### The pressure that gives MgGeO3 (R32) a chosen minimum direct gap

At what pressure does MgGeO3 (R32) have a minimum direct gap of 2.850 eV, within 0.020 eV? PBE runs in CP2K are used to find out. The available settings are 0, 2, 4 and 8 GPa, and nothing in between can be run.

A first calculation at 0 GPa returns 2.482 eV. Run one took an extreme setting and fell short. Settings on one side are all that is left. Trying 4 GPa gives 2.679 eV. By a linear estimate, the target lies near 7.5 GPa. The next run uses the nearest setting, 8 GPa, and returns 2.863 eV. Here the search ends, since the result is within the tolerance.